The task is to find the pressure at which ZrHfO4 (Pc) has a lattice parameter a of 4.90 Å, to within 0.01 Å. The calculations use PET-OMAD-S in UPET. Only the settings 0, 4, 8, 12 and 16 GPa are available for runs.

The search begins at 0 GPa, with a result of 5.11 Å. The value so far is too high. Since pressure usually shortens the lattice parameters, the next run uses 4 GPa. It gives 5.04 Å. Fitting a straight line to the last two results puts the target near 12.0 GPa. The run at 12 GPa, the nearest setting, gives 4.94 Å. The last two runs define a line that meets the target near 15.2 GPa. Running at 16 GPa, the nearest setting, gives 4.90 Å. The value is close enough to the target, so the search ends after four runs.